Screening crystals that contain antimony by Debye temperature

To identify which of 12 crystals that contain antimony has a Debye temperature of 317.7 K within 5.0 K, we calculate the candidates one at a time with PET-OMAD-S in UPET 0.3.1. Earlier calculations provide the mean nearest-neighbour distance for every candidate, as the following table shows.

```
candidate,mean nearest-neighbour distance (Å)
Al2GaSb3 (P3m1),2.65
Al2InSbP2 (P3m1),2.47
In4B2Sb3P3 (P3m1),2.38
MgCuSb (half-Heusler),2.67
AgSbTeSe (R3m),2.85
CuAuSb2 (P-3m1),2.69
Al4Sb3P (P-43m),2.51
Al4Sb3As (P3m1),2.59
Al4Sb2AsP (Pmm2),2.48
GaIn4Sb5 (I-4m2),2.78
AlGa4In3Sb8 (Pm),2.68
WSb2O6 (Aea2),1.94
```

We rely on earlier results for crystals that contain antimony, in which a larger mean nearest-neighbour distance mostly accompanies a lower Debye temperature, to select among the candidates. We start with Al4Sb3P, whose Debye temperature comes out at 305.0 K. Since the result is too low, the next candidate has a smaller mean nearest-neighbour distance. For Al2InSbP2 (2.47 Å), we obtain 298.5 K. Here Al2InSbP2 breaks the expected trend, ending further from the target, and mean nearest-neighbour distance therefore cannot decide alone. The search continues. Being below the target, this points to a crystal with a smaller mean nearest-neighbour distance, and In4B2Sb3P3, at 2.38 Å, yields 262.7 K. For In4B2Sb3P3, the value departs from the target instead of approaching it, so mean nearest-neighbour distance only partly guides the choice. We proceed with further candidates. To bring the value up, we select WSb2O6, whose mean nearest-neighbour distance of 1.94 Å is smaller, and obtain 318.2 K. WSb2O6 meets the target with 318.2 K, after four runs.